Target: a volume per atom of 14.326 Å³ ± 0.020 Å³ for Cu3Sn (Pmmn). The setting varied is biaxial strain in the (001) plane, and each run is a SevenNet-l3i5 calculation in SevenNet. The available settings are limited to -2.4, -1.2, 0, +1.2 and +2.4 %.

A first calculation at 0 % returns 14.417 Å³. It is known that stretching a crystal usually gives it more volume. As the value at this point was too high, −1.2 % was chosen next and returned 14.339 Å³. This meets the target within the tolerance, and the search finished after two runs.